## The shear modulus of crystals that contain titanium and the search for a given value

Which of 11 crystals that contain titanium has a shear modulus of 95.30 GPa, within 4.00 GPa? To find out, I calculated the shear modulus of the candidates one at a time with PET-OMat-S in UPET 0.3.1. For each candidate, the formation energy has been calculated previously and is given in the following table.

```
candidate          formation energy (eV/atom)
Ti3VSi8 (Cm)                          -0.4905
TiW3N2 (Imm2)                         -0.4250
ScTi3N4 (Pm-3m)                       -1.8055
Ti2AlMo (P4/mmm)                      -0.3419
TiCoNi2Si4 (Pm)                       -0.3850
TiMoN2 (Cc)                           -1.0078
TiNbCo2 (P4/mmm)                      -0.2568
TiCoNi2Ge4 (Pm)                       -0.2376
TiTa2Co8Mo (P3m1)                     -0.1849
Hf2TiNbN4 (Pmmm)                      -1.5871
Zr3Hf2TiN4 (Cm)                       -1.4263
```

Earlier results for crystals that contain titanium show that those with a higher formation energy mostly have a lower shear modulus. I used this to guide the choice of candidates.

Starting with ScTi3N4, I obtained a shear modulus of 164.40 GPa.

The result being too high, the next candidate was TiMoN2, which has a higher formation energy (-1.0078 eV/atom). It gave 156.88 GPa.

This value is too high. A higher formation energy was called for, so I chose TiTa2Co8Mo, at -0.1849 eV/atom, which gave 96.06 GPa.

This is the crystal I was looking for, so the search ends here.